We have been determining, by calculation with PBE in VASP, which share of Sb replaced by As gives AlGa2In2Sb5 (Cm) a volume per atom of 28.5 Å³ to within 0.3 Å³. The set of settings we were able to run comprises 0, 40, 60, 80 and 100 % and nothing else.

We began at 40 % and obtained 29.8 Å³. That was higher than wanted, but one run could not show which way to go, so we probed at 0 % as well and found 32.5 Å³. From a linear estimate based on the last two runs we expected the target at about 59 %, so we ran at 60 %, the closest setting available, and obtained 28.4 Å³. This lies within the tolerance, so the search ended here after three runs.

The following table gathers the runs covered so far and keeps them in the order in which they were done.

```
share replaced (%)  volume per atom (Å³)
40                                  29.8
0                                   32.5
60                                  28.4
```